The question is this. At which pressure does the lattice parameter c of Al3Cu2Ir (Fmm2) reach 8.47 Å, within 0.01 Å? We answer it with calculations using PET-MAD-S 1.6 in UPET. The choice is restricted. Runs are possible at 0, 1.5, 3 and 6 GPa, and not at values in between.

We start at 0 GPa. The result is 8.61 Å. Here the result is too high. Since pressure usually shortens the lattice parameters, we can tell where to look rather than guess. The next run uses 1.5 GPa, and it yields 8.57 Å.

Drawing a straight line through the last two results, we expect the target near 5.3 GPa. We run at 6 GPa, the closest setting available, and obtain 8.47 Å. This meets the target of 8.47 Å within the tolerance. The search took three runs.

For reference, all of these runs are collected in the table that follows. They appear in the order in which they were carried out.

```
pressure (GPa)  c (Å)
0                8.61
1.5              8.57
6                8.47
```